The task is to find a crystal with a density of 8.14 g/cm³, within 0.08 g/cm³. There are 10 crystals that contain oxygen to choose from. We calculate them one by one with SevenNet-l3i5+D3(BJ) in SevenNet 0.13.0.

We start from the mean atomic mass, which is known for all candidates:

| candidate | mean atomic mass (u) |
|---|---|
| LaScAl2O6 (I-42m) | 33.4 |
| ZnO (zinc blende) | 40.7 |
| BaAl2SnO6 (R32) | 40.6 |
| SrZrAl2O6 (R32) | 32.9 |
| ScAlO3 (R32) | 24.0 |
| ZrSiO4 (Cmmm) | 30.6 |
| YClO (P4/nmm) | 46.8 |
| SnSiO4 (C2) | 35.1 |
| ScAgO2 (R-3m) | 46.2 |
| YTaO4 (P-4m2) | 55.6 |

Earlier results hold a useful hint for crystals that contain oxygen. Those with a higher mean atomic mass tend to have a higher density. So the mean atomic mass guides the search.

We begin with BaAl2SnO6 and obtain 6.04 g/cm³. The value is below the target. Next comes YTaO4, whose mean atomic mass is higher at 55.6 u. The result is 8.15 g/cm³. This crystal meets the target of 8.14 g/cm³. The search ends after two runs.